# Finding a crystal with a given minimum optical phonon frequency among crystals of space group Cm that contain copper

We search 11 crystals of space group Cm that contain copper for one with a minimum optical phonon frequency of 105.14 cm⁻¹. A deviation of up to 3.00 cm⁻¹ is accepted. Each candidate is calculated in turn with SevenNet-l3i5 in SevenNet.

The table below gives the bulk modulus for each candidate. These values come from earlier calculations.

```
candidate      bulk modulus (GPa)
Al5CuIr                     116.9
Zn4CdCuO6                   115.4
NiCuAgPd                    141.7
Al3In2CuO8                  146.5
Cu2HgSiTeSeS2                55.0
CuAgGeTe3                    42.6
CoCu                        203.7
CoNiCu2                     199.3
CuAgGeS3                     62.1
Al5CoCu                     110.9
Al5CuPt                     113.0
```

Earlier results for crystals of space group Cm that contain copper help here. In them, bulk modulus and minimum optical phonon frequency mostly increase together. The choice of candidate follows from this.

The first crystal tried is Al5CuIr. The result is 93.84 cm⁻¹.

This is below the target. A higher bulk modulus should help. NiCuAgPd has a bulk modulus of 141.7 GPa, and its result is 91.10 cm⁻¹.

NiCuAgPd did not bring the value closer to the target. The rule of thumb fails in this case. So the bulk modulus does not settle everything. We go on with the search. Since the result is too low, the next candidate has a higher bulk modulus. It is Al3In2CuO8, whose bulk modulus is 146.5 GPa. The calculation gives 55.50 cm⁻¹.

With Al3In2CuO8, the value moved the wrong way. The rule of thumb does not hold here. The bulk modulus alone does not decide the result. We continue. Since the result is too low, the next candidate has a higher bulk modulus. It is CoCu, whose bulk modulus is 203.7 GPa. The calculation gives 103.23 cm⁻¹.

The value meets the target of 105.14 cm⁻¹. The search ends with this crystal.